## Searching crystals that contain phosphorus for a target Young's modulus

Using CP2K at the PBE+D4 level, we looked for a crystal among 16 crystals that contain phosphorus whose Young's modulus is 122.09 GPa, within 3.00 GPa, one calculation at a time.

The table gives the volume per atom of each candidate, taken from earlier calculations.

| candidate | structure | volume per atom (Å³) |
|---|---|---|
| In2PN | Pmc2_1 | 20.39 |
| In3SbAsP | Cm | 29.70 |
| Mg2PCl | P-6m2 | 23.15 |
| InP | zinc blende | 25.76 |
| InP | wurtzite | 25.77 |
| Al2PN | Pmc2_1 | 14.62 |
| LaP | rock salt | 27.12 |
| Al3SbAsP | Cm | 23.80 |
| AlP | wurtzite | 20.28 |
| In3AsP2 | Imm2 | 26.73 |
| Al3GaSb3P | Amm2 | 26.62 |
| Al2AsP | R3m | 21.50 |
| AlIn2Sb2P | P3m1 | 29.86 |
| NaSrIn3P4 | P-43m | 27.74 |
| InP | rock salt | 20.61 |
| In4SbAsP2 | P-4m2 | 28.76 |

Going by earlier results for crystals that contain phosphorus, candidates with a larger volume per atom should mostly have a lower Young's modulus, so the choice is made on that basis.

1. First up is Al3SbAsP: its Young's modulus comes out at 98.71 GPa.
2. That is too low, so next is a crystal with a smaller volume per atom: InP (rock salt), at 20.61 Å³. It gives 106.71 GPa.
3. Too low. A smaller volume per atom should help, so In2PN (20.39 Å³) comes next, giving 94.98 GPa.
4. The rule of thumb fails for In2PN, whose result moved away from the target. Clearly the volume per atom is not the whole story, and the search continues. Since the value falls short, we chose Al2PN, with a smaller volume per atom of 14.62 Å³, and obtained 172.41 GPa.
5. Too high. A larger volume per atom should help, so AlP (20.28 Å³) comes next, giving 120.04 GPa.

This crystal matches the target of 122.09 GPa, and the search stops.